Using PBEsol in VASP 6.6.1, we calculate the density of states near the Fermi level of 9 films that contain vanadium one by one until a value of 0.50 states/eV per atom, within 0.02 states/eV per atom, is found. Earlier calculations provide the mean nearest-neighbour distance for every candidate. These values are collected below.

```
candidate     crystal structure                    film  mean nearest-neighbour distance (Å)
V2AlC(11-20)           P6_3/mmc                   4.3 Å                                2.106
TaVC(11-20)                P3m1                   6.0 Å                                2.011
NbVSi4(0001)                  –  8 Å, Nb at the surface                                2.498
LiVO2(11-20)               R-3m                   4.1 Å                                1.915
VCrSi4(0001)                  –  8 Å, Cr at the surface                                2.418
TiVSi2(100)                   –   7 Å, V at the surface                                2.533
Hf2VRh(110)              P4/mmm                   4.5 Å                                2.573
VWC2(001)                     –   8 Å, W at the surface                                2.023
TiVCN(110)               P4/mmm                  10.4 Å                                2.018
```

Earlier results for films that contain vanadium show that those with a larger mean nearest-neighbour distance mostly have a higher density of states near the Fermi level. This tendency guides the choice among the candidates.

The search begins with TiVSi2(100). Its density of states near the Fermi level is 0.89 states/eV per atom. Since the result is too high, the next candidate should have a smaller mean nearest-neighbour distance. We choose V2AlC(11-20), with 2.106 Å, and obtain 0.51 states/eV per atom. This value agrees with the target of 0.50 states/eV per atom within the tolerance, so this crystal is the one looked for.